At what biaxial strain in the (001) plane does LaScAl2O6 (Imm2) reach an effective hole mass of 1.183 mₑ, to within 0.008 mₑ? To find out, we run PBEsol calculations in VASP 6.6.1 at several settings. Calculations are possible at -1.6, -0.8, 0, +0.8 and +1.6 %, and at no other settings.

We start at 0 % and get 1.092 mₑ. That is too low, and one run does not tell us which way to go, so we try +1.6 % next. It gives 1.185 mₑ. That is close enough to 1.183 mₑ, and the search ends after two runs.